I searched 13 crystals that contain titanium for an entropy at 298 K of 16.88 J/(K·mol of atoms), allowing 1.00 J/(K·mol of atoms). The calculations were made with PBEsol in VASP, one candidate after another.

The table below lists the mean nearest-neighbour distance of each candidate, as known from earlier calculations.

| candidate | mean nearest-neighbour distance (Å) |
|---|---|
| Zr3Ti (Cu3Au type) | 3.0903 |
| ZrTi2Os3 (P-3m1) | 2.6620 |
| TiInAg2 (Heusler) | 2.8331 |
| Ti4NiPt3Ge4 (P-43m) | 2.4810 |
| Ti2RuMo (P4/mmm) | 2.6610 |
| TiTa2B6 (R-3m) | 1.9711 |
| TiTaNbC3 (I4mm) | 2.1632 |
| HfTiC2 (P4/mmm) | 2.2300 |
| Ti3Sb (Pm-3n) | 2.6529 |
| TiGaCu2 (Heusler) | 2.5720 |
| TiRh3 (Cu3Au type) | 2.6861 |
| TiMo (CsCl type) | 2.7065 |
| TiAlN2 (P4/mmm) | 2.0644 |

The search was guided by a trend seen in earlier results for crystals that contain titanium, namely that a larger mean nearest-neighbour distance mostly comes with a higher entropy at 298 K.

1. The first candidate was Ti4NiPt3Ge4, for which the entropy at 298 K came out as 29.27 J/(K·mol of atoms).
2. As the value was too high, I moved to TiTaNbC3, whose mean nearest-neighbour distance of 2.1632 Å is smaller. It gave 17.21 J/(K·mol of atoms).

The search can stop here, as this crystal matches the target value, 16.88 J/(K·mol of atoms).